**Locating the pressure at which NbSn3S8 (P-3m1) reaches a target lattice parameter c**

The question is which pressure brings the lattice parameter c of NbSn3S8 (P-3m1) to 5.71 Å, within 0.01 Å. Calculations with rVV10 in the unnamed code answer it. Runs are available only at 0, 0.5, 1 and 2 GPa.

First run, at 1 GPa: 5.65 Å.

The value is too low. Since pressure usually shortens the lattice parameters, the next setting is 0 GPa, which gives 5.77 Å.

From a straight line through the two latest results, the target is expected near 0.50 GPa. At 0.5 GPa, the nearest setting available, the result is 5.71 Å.

The result lies within tolerance. Total: three runs.

Runs, in order of execution:

```
pressure (GPa)	c (Å)
1	5.65
0	5.77
0.5	5.71
```